Finding a crystal with the required transverse speed of sound among crystals of two elements

Problem: which of the 10 crystals of two elements has a transverse speed of sound of 1.09 km/s, to within 0.20 km/s? The transverse speed of sound is calculated with r2SCAN+SOC in VASP, one candidate at a time.

The candidates and their mean nearest-neighbour distances, as found in earlier calculations, are given in the table.

| candidate | mean nearest-neighbour distance (Å) |
|---|---|
| ScF3 (ReO3 type) | 2.02 |
| YBi (rock salt) | 3.16 |
| AlF3 (ReO3 type) | 1.80 |
| Ge3As4 (P-43m) | 2.47 |
| Mg2Si (antifluorite) | 2.74 |
| InN (rock salt) | 2.33 |
| YPb3 (Cu3Au type) | 3.44 |
| TlCl (rock salt) | 3.21 |
| InAs (wurtzite) | 2.64 |
| TaP (I4_1md) | 2.53 |

Earlier results for crystals of two elements show that those with a larger mean nearest-neighbour distance mostly have a lower transverse speed of sound. This guides the choice. Starting with InAs, the calculated transverse speed of sound is 2.26 km/s. The result is too high, so a crystal with a larger mean nearest-neighbour distance comes next: YBi, with a mean nearest-neighbour distance of 3.16 Å. It gives 2.14 km/s. Too high, so YPb3 is tried next, with its larger mean nearest-neighbour distance of 3.44 Å. Result: 1.09 km/s. The target of 1.09 km/s is met by YPb3 (1.09 km/s), after three runs.